### Locating the pressure that yields the required band gap in MoS2 (P6_3/mmc)

Runs with LDA in CP2K are used to determine the pressure at which MoS2 (P6_3/mmc) has a band gap of 0.30 eV, within 0.02 eV. Calculations are available only at 0, 2, 4 and 8 GPa.

Starting at 4 GPa, the result is 0.46 eV. This lies above the target. To establish the direction, a second run is carried out at 2 GPa, which gives 0.56 eV.

A straight line through the last two runs reaches the target at about 7.2 GPa. The nearest available setting is 8 GPa, which gives 0.29 eV. That is close enough to the target of 0.30 eV, and the search stops after three runs.